### Share of Rh replaced by Ni and the lattice parameter a of Rh3Te4 (C2/m): locating a target value

We want the lattice parameter a of Rh3Te4 (C2/m) to be 12.4621 Å, within 0.0100 Å. The question is which share of Rh replaced by Ni gives this. Calculations with PBEsol in VASP answer it. The runs can be done at 0, 33.3, 66.7 and 100 %. No other settings are possible.

The first run is at 0 %. It gives 12.6722 Å.

Since the first run sits at the end of the range and gives a value that is too high, only one direction is open. We try 66.7 %. This gives 12.4595 Å.

This meets the target of 12.4621 Å within the tolerance. The search took two runs.

Between the runs, interpolation puts the exact value of 12.4621 Å at about 65.9 %.